**Crystals that contain lead: picking a crystal with the desired minimum direct gap**

There are 12 crystals that contain lead to choose from, and the goal is a minimum direct gap of 4.634 eV within 0.100 eV. Candidates are calculated in turn with HSE06@PBE in GPAW. These runs start from structures that had already been relaxed with PBEsol.

The table below gives the known mean atomic mass of each candidate.

```
candidate           mean atomic mass (u)
HfSnPb2O6 (P4/mmm)                    81
Zr2HfPb3O9 (P3m1)                     75
Zr2HfPb3O9 (Cmmm)                     75
BaSn2PbO6 (Amm2)                      68
PbSeO4 (C2/c)                         58
PbZrO3 (Pnma)                         69
LiPbBO4 (I-4)                         41
Hg3PbTe2Se2 (Cm)                     153
MgZrHfPbO6 (I-4)                      60
Cd3Pb5O8 (Imm2)                       94
GePbTeS (R3m)                        110
BaLaPbPO6 (F-43m)                     61
```

The choice follows a trend seen in earlier results for crystals that contain lead: those with a higher mean atomic mass mostly have a smaller minimum direct gap. Starting with BaLaPbPO6, the calculated minimum direct gap is 4.486 eV. The last result lies below the target. Going to a lower mean atomic mass, the choice is PbSeO4 with 58 u, giving 4.753 eV. The result is above the target, so I moved to a crystal with a higher mean atomic mass, namely MgZrHfPbO6 at 60 u. It gives 4.597 eV. This is close enough to 4.634 eV, and the search ends here after three runs.